Using SevenNet-0 in SevenNet, we search for the pressure that brings the lattice parameter a of YNbO4 (P2_1) to 5.264 Å, accepting any result within 0.005 Å. The setup allows runs at 0, 1.5, 3 and 6 GPa only, and nothing in between.

At 0 GPa, the starting point, the result is 5.289 Å. Our current value was too high. Physics helps here: pressure usually shortens the lattice parameters. That fixes the side of the next setting, 3 GPa, and the run there gave 5.236 Å. A straight line through the last two runs reaches the target at about 1.4 GPa. The nearest setting available is 1.5 GPa, and it gives 5.261 Å. That meets the target of 5.264 Å within the tolerance, which ends the search after three runs.

The table below lists all runs described above, in the order in which they were made.

```
pressure (GPa)  a (Å)
0               5.289
3               5.236
1.5             5.261
```